# The strain along [001] under uniaxial stress at which ZrHfO4 (P-4m2) attains a chosen minimum optical phonon frequency

We ask at which strain along [001] under uniaxial stress the minimum optical phonon frequency of ZrHfO4 (P-4m2) reaches 90 cm⁻¹, within 1 cm⁻¹, and answer this with PBEsol calculations in Quantum ESPRESSO 7.5. Runs are available at 0, +0.8, +1.6 and +2.4 % and at no other settings.

A first run at +0.8 % returns 96 cm⁻¹. This is too high, and a single run does not tell us which way to go, so we made a second run at 0 %. It gives 103 cm⁻¹. The linear estimate based on the last two runs is about +1.49 %. Running at +1.6 %, the nearest setting on offer, gives 89 cm⁻¹. This is close enough to 90 cm⁻¹ to satisfy the tolerance, and the search stops at this point.